**Effect of strain along [001] under uniaxial stress on the net spin moment per atom of Fe2NiRu (P4/mmm)**

Calculations with PBEsol in Quantum ESPRESSO 7.5 were run to find the strain along [001] under uniaxial stress that brings the net spin moment per atom of Fe2NiRu (P4/mmm) to 1.43 μB, within 0.01 μB. Only the following settings are available for the runs: 0, +1, +2 and +3 %.

Starting at 0 %, the calculation yields 1.32 μB. A value that is too low, from a first run at an extreme setting, leaves settings on one side only. Next in line was +2 %, which gave 1.39 μB. From a linear estimate through the last two runs, the target lies at about +3.1 %. The closest setting, +3 %, gives 1.43 μB. That is close enough to 1.43 μB, so the search stops after three runs.